Search of crystals that contain lead for a specified value of minimum direct gap

Among 11 crystals that contain lead, which one has a minimum direct gap of 0.38 eV, to within 0.05 eV? Candidates are calculated one after the other with LDA in GPAW with local orbitals. The crystal structures used in these calculations had previously been relaxed with rev-vdW-DF2. The following table lists the candidates and their known mean atomic mass.

```
candidate    structure  mean atomic mass (u)
SiPbSbAs           R3m                107.99
GePbPBr         Pmn2_1                 97.68
SnPbTeSe           R3m                133.12
Ge2Pb2TeSe3         Pm                115.52
Pb4TeSe3          P4mm                149.16
BePbSeS           P3m1                 81.81
PbSe              Cmcm                143.09
Pb4Te2SeS           Pm                149.38
HgPbSeS           P3m1                129.71
ZnPbNCl           P3m1                 80.51
ZnPbO2            P4mm                 76.14
```

Previous calculations on crystals that contain lead show a tendency for the minimum direct gap to be smaller when the mean atomic mass is higher. This tendency informs the choice of the next candidate.

For BePbSeS, the first crystal considered, the calculation gives 0.73 eV.

The target has been exceeded, which calls for a higher mean atomic mass. The next candidate is GePbPBr, with 97.68 u, and the result is 0.97 eV.

The calculation for GePbPBr moves the result away from the target. Since this contradicts the rule of thumb, the mean atomic mass cannot be the only relevant factor. The search proceeds with the remaining candidates. Being above the target, this result points to a crystal with a higher mean atomic mass. HgPbSeS, whose mean atomic mass is 129.71 u, gives 0.39 eV.

The value agrees with the target of 0.38 eV within the tolerance, so this crystal is the one being looked for.